**Adjusting the biaxial strain in the (001) plane until Ba2TiSnO6 (Fm-3m) has the wanted minimum direct gap**

I search for the biaxial strain in the (001) plane that gives Ba2TiSnO6 (Fm-3m) a minimum direct gap of 2.901 eV, within 0.020 eV. The runs use PBE in VASP 6.6.1. Keep in mind that the setup allows -2, -1, 0, +1 and +2 % and nothing else.

I start at +1 % and get 2.596 eV. The value is too low. With only one run I cannot tell the direction, so I try +2 % next and get 2.485 eV.

The linear estimate from the last two runs puts the target at about -1.7 %. At -2 %, the closest setting I can use, the value is 2.894 eV. That is within the tolerance, and the search stops here.